### Screening crystals of four elements for a target effective electron mass

This entry searches 12 crystals of four elements for one with an effective electron mass of 0.132 mₑ, within 0.020 mₑ. Each candidate is calculated in turn with HSE06 in VASP 6.6.1. Earlier calculations already give the minimum direct gap for every candidate, as listed here.

```
candidate,structure,minimum direct gap (eV)
Li2Ga2TeS3,C2,3.53
TaCuAg2Te4,P-42m,2.30
ZnAlSeN,R3m,0.34
Ba2BiSbO6,R-3,4.00
Al6SbAs4P,P3m1,1.26
Al2CuAgTe4,I-42m,1.47
In2AgAsSe2,I-4m2,0.57
SiGe2SnO8,Immm,4.18
HgPb2SeS2,P-3m1,1.13
MgBeHg2Te4,P3m1,0.99
ScInAg2S4,P222_1,2.52
TiCu2HgS4,I-42m,1.49
```

As a guide, earlier results show that crystals of four elements with a larger minimum direct gap mostly have a larger effective electron mass.

First up is SiGe2SnO8, with a result of 0.293 mₑ.

Since the result is above the target, a crystal with a smaller minimum direct gap comes next. Li2Ga2TeS3, at 3.53 eV, gives 0.338 mₑ.

Li2Ga2TeS3 breaks the rule of thumb, moving away from the target. So the minimum direct gap is only a rough guide, and the search goes on from here. To bring the value down, a crystal with a smaller minimum direct gap is needed. ScInAg2S4, with a minimum direct gap of 2.52 eV, gives 0.316 mₑ.

That is too high, so the next candidate has a smaller minimum direct gap: TiCu2HgS4, with 1.49 eV. It gives 0.637 mₑ.

The result for TiCu2HgS4 moved away from the target, against the rule of thumb, so the minimum direct gap is not all that counts. The search goes on. To bring the value down, a crystal with a smaller minimum direct gap is needed. ZnAlSeN, with a minimum direct gap of 0.34 eV, gives 0.144 mₑ.

This is the crystal that was being looked for, so the search ends here.